For HfO2 (P4_2/nmc), which pressure brings the volume per atom to 10.99 Å³, give or take 0.02 Å³? We find out by running PBE in VASP. In this set of calculations, runs are possible at 0, 2, 4 and 8 GPa and nowhere in between.

A first run at 2 GPa comes out at 11.10 Å³. We are too high at the moment. Recall that pressure lowers the volume per atom. Following that, we try 8 GPa next, which gives 10.77 Å³. A straight line through the last two runs reaches the target at about 4.0 GPa. The nearest available setting is 4 GPa, and it gives 10.98 Å³. This is within the tolerance, and no further runs are needed.